This record asks which of 13 crystals that contain palladium has a density of 10.9 g/cm³, to within 0.3 g/cm³. The density is calculated for one candidate at a time with PBEsol in CP2K.

For reference, the mean atomic mass of every candidate is given below.

| candidate | structure | mean atomic mass (u) |
|---|---|---|
| LiMgAuPd | F-43m | 83.7 |
| AuHgPd2 | Heusler | 152.6 |
| CuPd | CsCl type | 85.0 |
| Sr2PdS3 | Immm | 63.0 |
| Hf2Pd | antifluorite | 154.5 |
| Pd6Si2Ge | P-6 | 85.3 |
| AlPd6BBi | P-6 | 98.4 |
| NiPdSi2 | Pmc2_1 | 55.3 |
| MnPd | CsCl type | 80.7 |
| AuPd2Sn | P4/mmm | 132.1 |
| PdSn | Pnma | 112.6 |
| CoPdRu2Si8 | R-3m | 49.3 |
| Co3PdPt2O6 | C2/m | 64.1 |

Earlier results for crystals that contain palladium show that those with a higher mean atomic mass mostly have a higher density, and this guided the choice of candidates.

The search begins with Co3PdPt2O6, whose density comes out at 10.5 g/cm³. The value is below the target, so MnPd is chosen for its higher mean atomic mass of 80.7 u. Its result is 9.2 g/cm³. Against expectation, MnPd took the result away from the target. Clearly more than mean atomic mass is involved. The search proceeds with the remaining candidates. With the result too low, the next choice is AlPd6BBi, which has a higher mean atomic mass (98.4 u). The calculation gives 10.9 g/cm³. This crystal meets the target within the tolerance, and the search finished after three runs.